At which pressure does the Young's modulus of LiH (rock salt) reach 132.23 GPa, within 5.00 GPa? I answer this with LDA calculations in Quantum ESPRESSO. The settings I can compute are limited to 0, 5, 10 and 20 GPa.

At 0 GPa, the result is 104.94 GPa.

My first run used the setting at one end of the range, and its result came out too low. That leaves only settings on one side, so I ran 10 GPa next, which gives 156.13 GPa.

From a straight line through the last two points, the target lies at roughly 5.3 GPa. I use 5 GPa and get 132.55 GPa.

The value is close enough to 132.23 GPa, so I end the search after three runs.